A search among crystals of space group R-3m that contain selenium for a crystal with a given Fermi velocity

This search looks among 12 crystals of space group R-3m that contain selenium for one whose Fermi velocity is 4.22 ×10⁵ m/s within 0.20 ×10⁵ m/s, calculating candidates one by one with r2SCAN in VASP.

The following table collects the mean atomic mass, which is known in advance for all candidates.

| candidate | mean atomic mass (u) |
|---|---|
| GaInSe2 | 85.62 |
| HgSbSe2 | 120.07 |
| AuBiSe2 | 140.97 |
| Hg2TeSe | 151.94 |
| Cd2TeSe | 107.85 |
| GaHgSe2 | 107.06 |
| Zn2TeSe | 84.33 |
| LiMoSe2 | 65.21 |
| Zn2SeS | 60.45 |
| Hg2SeS | 128.05 |
| In2TeSe | 109.05 |
| InCuSe2 | 84.08 |

The choice of candidates was guided by earlier results for crystals of space group R-3m that contain selenium, in which a higher mean atomic mass mostly came with a higher Fermi velocity.

1. The first candidate is Zn2SeS, whose Fermi velocity comes out as 3.19 ×10⁵ m/s.
2. Since the result lies below the target, we turn to a crystal with a higher mean atomic mass, namely InCuSe2 (84.08 u), which yields 4.32 ×10⁵ m/s.

Its value matches the target of 4.22 ×10⁵ m/s within the tolerance, so this crystal is the one the search was looking for.